At what pressure does LiCu2Si (Heusler) reach an elastic constant C44 of 134 GPa, to within 2 GPa? To find out, we run PBEsol calculations in Quantum ESPRESSO 7.5 at several settings. You can choose from 0, 5, 10, 15 and 20 GPa. Other settings cannot be run.

We start at 0 GPa and get 109 GPa. With the first run at the end of the range already too low, every remaining candidate lies on one side. The workflow picks 10 GPa and obtains 134 GPa. The result falls within the tolerance, which completes the search.